For CsSnIBr2 (P4/mmm), the aim was to find the strain along [110] under uniaxial stress at which the transverse strain reaches -0.3 %, to within 0.1 %. The calculations were made with r2SCAN in VASP. Only the settings -2, -1, +1 and +2 % can be run, and no values in between.

The first run, at -1 %, gave 0.3 %. With the result too high, I relied on the fact that a crystal that is stretched in one direction usually shrinks across it. That points towards +1 %, which gave -0.3 %. With this result the target is met within the tolerance, after two runs.